For KSrCO3F (P-6m2), the biaxial strain in the (0001) plane is varied until the volume per atom is 15.833 Å³ within 0.050 Å³. All runs use PET-OMat-S+D3(BJ) in UPET. Runs are possible only at the following settings: -2, -1, 0, +1 and +2 %.

First run at −2 %: 15.727 Å³. So far the result is too low, and because stretching a crystal usually gives it more volume, the search moves to −1 %: 15.989 Å³. No available setting gives 15.833 Å³ within the tolerance. It falls between the results for −2 % and −1 %, and the closer of these is −2 %, with 15.727 Å³. Linear interpolation suggests about −1.6 %.